### Finding the pressure at which Mo (bcc) reaches a wanted Drude plasma energy

This search targets a Drude plasma energy of 9.15 eV (within 0.02 eV) for Mo (bcc), varying the pressure. All runs use PBEsol in the unnamed plane-wave code. Runs can be performed at 0, 2.5, 5, 7.5 and 10 GPa, but not at any intermediate setting.

Our first run is at 0 GPa and gives 8.84 eV. The first run used an end setting of the range and gave a value that is too low, so only settings on one side remain. We therefore continue with 5 GPa, which gives 9.03 eV. Fitting a straight line to the last two runs gives about 8.2 GPa. Running at 7.5 GPa, the nearest setting, yields 9.12 eV. The trend is right but the step was too short, so we run at 10 GPa and get 9.21 eV. No available setting meets the tolerance. The neighbours 7.5 GPa and 10 GPa bracket the target of 9.15 eV, and 7.5 GPa comes closest at 9.12 eV. Linear interpolation puts the target near 8.3 GPa.

Here is the full list of runs, in the same order as they were made.

| pressure (GPa) | Drude plasma energy (eV) |
|---|---|
| 0 | 8.84 |
| 5 | 9.03 |
| 7.5 | 9.12 |
| 10 | 9.21 |